### Ga8SbP7 (Cm): locating a target density as a function of share of Ga replaced by Al

The share of Ga replaced by Al at which the density of Ga8SbP7 (Cm) reaches 4.33 g/cm³, within 0.08 g/cm³, is determined from SevenNet-0 calculations performed with SevenNet. The accessible settings were limited to 0, 12.5, 62.5, 75 and 100 %, and no intermediate values were considered.

The search is started at 12.5 %, where 4.08 g/cm³ is obtained.

Being too low, this value is followed by a second run at 0 %, which is needed to determine the direction of change and gives 4.29 g/cm³.

The result falls within the tolerance, and the search was terminated at this point.